**Tuning the volume per atom of B2PN (R3m) by biaxial strain in the (11-20) plane**

At which biaxial strain in the (11-20) plane does B2PN (R3m) have a volume per atom of 8.926 Å³, within 0.010 Å³? We answer this question with PET-MAD-S 1.6 calculations in UPET. The calculations are possible at -0.8, 0, +0.8 and +1.6 % and at no other setting.

At 0 %, our first run yields 8.829 Å³. The current value is too low, and stretching a crystal usually gives it more volume. The next setting is therefore +1.6 %. It returns 9.019 Å³. The last two runs suggest, by a straight line, that the target lies at about +0.82 %. We therefore run at +0.8 %, the closest available choice, and get 8.926 Å³. Since the value is within the tolerance, the search ends.